Problem: at which biaxial strain in the (110) plane does the volume per atom of NbAs (I4_1md) reach 17.362 Å³, within 0.050 Å³? I answer this with PBEsol calculations in Quantum ESPRESSO. Only the following settings can be computed: -2, -1, 0, +1 and +2 %.

Starting at −1 %, I get 16.918 Å³.

The result is too low. I know that stretching a crystal usually gives it more volume, so the next setting is 0 %. It gives 17.192 Å³.

A straight line through the last two runs reaches the target at about +0.6 %. The nearest available setting is +1 %, which gives 17.461 Å³.

Between the neighbouring settings 0 % and +1 % the result passes the target of 17.362 Å³, but neither comes close enough. The nearest is +1 % at 17.461 Å³. Interpolating linearly, I estimate the target would be reached at about +0.6 %.

I collect all of these runs in the following table, in the order in which I made them.

```
strain (%)  volume per atom (Å³)
−1                        16.918
0                         17.192
1                         17.461
```